For ScSb3Te4Se2 (single layer), find the strain along the line at right angles to a shortest lattice vector under uniaxial stress that gives a film height of 6.92 Å, to within 0.01 Å. You compute each setting with PBE in VASP. Only the settings 0, +1.2, +2.4 and +4.8 % are available for runs.

You start at +1.2 % and obtain 7.05 Å. This lies too high. To learn which way the value moves, a second run at +4.8 % follows, giving 6.93 Å. This lies within the tolerance, so the search stops.